Calculations with HSE06@PBE in GPAW are used to find the strain along [001] under uniaxial stress that gives Ge5SnN8 (F-43m) a minimum direct gap of 2.587 eV, with a tolerance of 0.008 eV. All structures used here had previously been relaxed with PBE. Runs are available at -1.6, -0.8, 0, +0.8 and +1.6 % and at no intermediate or further settings.

The first calculation is done at -1.6 % and gives 2.627 eV.

With the first run at the edge of the range giving too high a value, the search could only move in one direction. 0 % was therefore used next and gave 2.584 eV. Since this is close enough to 2.587 eV, the search is complete.